Using r2SCAN in VASP 6.6.1, I look for the biaxial strain in the (10-10) plane at which the band gap of SiC (wurtzite) equals 2.54 eV, within 0.02 eV. I took crystal structures that had already been relaxed with PBEsol. I can only run the calculations at 0, +1.5, +3 and +4.5 %, so the answer must be picked from these settings.

At 0 %, the first result is 2.66 eV.

Too high on the first run, at a setting that cannot be pushed further: so the remaining candidates all lie on one side. The next run uses +1.5 % and gives 2.54 eV.

Close enough: the search finishes here, after two runs in total.